We look for the share of Sr replaced by Ba that brings the lattice parameter a of SrF2 (fluorite) to 5.799 Å, allowing a tolerance of 0.020 Å. The calculations use PET-OMAD-S in UPET. Calculations are available only at 0, 25, 50, 75 and 100 %, so the answer has to be one of these settings.

At 25 %, the starting point, the result is 5.861 Å.

The result lies above the target, and the direction is not yet known, so we add a run at 75 %. It gives 6.059 Å.

Drawing a straight line through the last two results, we expect the target near 9 %. We therefore run at 0 %, the closest available setting, and obtain 5.757 Å.

The target of 5.799 Å lies between the results for 0 % and 25 %, which are neighbouring settings, but neither result is within the tolerance. The closer of the two is 0 %, at 5.757 Å. A straight line between them would reach the target at about 10 %.